# Reaching a set transverse strain in LiMg6GaO8 (P4/mmm) by adjusting the strain along [110] under uniaxial stress

At which strain along [110] under uniaxial stress does the transverse strain of LiMg6GaO8 (P4/mmm) come to -0.32 %, within 0.04 %? Calculations with PBE in VASP 6.6.1 answer this. At present, the runs are limited to -2, -1, +1 and +2 %.

The first run, at -1 %, gives 0.18 %. It is known that a crystal that is stretched in one direction usually shrinks across it. With the current value too high, the next setting is +1 %, and it gives -0.18 %. Following a straight line through the last two points, the target should be reached near +1.8 %. At +2 %, the closest available setting, the result is -0.35 %. Since this lies within the tolerance of the target, no further runs are needed.

All runs from the description above are collected here in the order of execution.

```
strain (%)	transverse strain (%)
-1	0.18
1	-0.18
2	-0.35
```